### Search over share of As replaced by P for a target volume per atom in AlAs (wurtzite)

At which share of As replaced by P does the volume per atom of AlAs (wurtzite) come to 20.78 Å³, within 0.10 Å³? The question was answered with PBEsol calculations carried out in VASP. Runs are available at 0, 12.5, 50, 87.5 and 100 % and at no other settings, which means the setting in question can only be one of these.

The search begins at 100 %, where the result is 20.47 Å³.

The first run sat at one end of the available settings, and its value came out too low. That left settings on one side only, so the search moved to 50 %, which gave 21.65 Å³.

From a straight line through the last two runs, the target should be reached at about 87 %. The next run is therefore made at 87.5 %, the nearest setting available, and gives 20.75 Å³.

The result is within the tolerance of the target, which concludes the search.